**Crystals of space group P4/mmm selected by elastic constant C44**

Which of 9 crystals of space group P4/mmm has an elastic constant C44 of 115.50 GPa, to within 3.00 GPa? The elastic constant C44 is obtained candidate by candidate from PET-OMat-S calculations in UPET. From earlier calculations, the candidates have the following values of volume per atom.

```
candidate   volume per atom (Å³)
MnFe2CoNi8                 11.10
ZrWSe4                     22.21
Al5Co4Pt                   12.23
Co2NiPd                    12.10
Fe2Co5Ni                   11.07
K2ZrWO6                    13.75
TiAl5Cu                    16.00
IrRuSi4                    15.55
TiAg2Au                    17.69
```

Earlier calculations on crystals of space group P4/mmm indicate that volume per atom and elastic constant C44 mostly move in opposite directions: a larger volume per atom usually accompanies a lower elastic constant C44. The candidates are chosen accordingly.

MnFe2CoNi8 is taken first and gives 132.41 GPa. As the result exceeds the target, the next candidate has a larger volume per atom. This is Al5Co4Pt, at 12.23 Å³, which gives 114.61 GPa. With its result inside the tolerance, this crystal is the one sought, and no further candidates are examined.